## Searching crystals of space group I-4 for a wanted minimum direct gap

Among 14 crystals of space group I-4, which one reaches a minimum direct gap of 3.361 eV, to within 0.100 eV? Candidates are calculated one by one with r2SCAN in GPAW. The crystal structures had been relaxed with PBEsol before these calculations.

Here is the mean atomic mass of each candidate, known beforehand.

| candidate | mean atomic mass (u) |
|---|---|
| Cd4HgS5 | 81.1 |
| ZnAl2Se4 | 62.2 |
| ZnGa2Te4 | 102.2 |
| Li2GePbSe4 | 76.2 |
| BAsO4 | 25.0 |
| LiZnPS4 | 33.1 |
| Al2CdSe4 | 68.9 |
| GaInCu2Te4 | 102.8 |
| Cd4HgSe5 | 104.5 |
| Cd4HgTe5 | 128.8 |
| MgAu2SnS4 | 83.1 |
| Ga2CdS4 | 54.3 |
| NaLiGa2Te4 | 85.0 |
| CaGaInTe4 | 105.0 |

For crystals of space group I-4, those whose mean atomic mass is higher have mostly had a minimum direct gap that is smaller, according to earlier results. That guides which candidate comes next.

I start with Cd4HgTe5, which gives 0.927 eV. The result is below the target. I turn to a crystal with a lower mean atomic mass, Cd4HgS5 (81.1 u), which gives 1.214 eV. The value falls short, so I move to LiZnPS4, where the mean atomic mass is lower (33.1 u). It gives 3.427 eV. This is the crystal that was looked for, so the search ends here.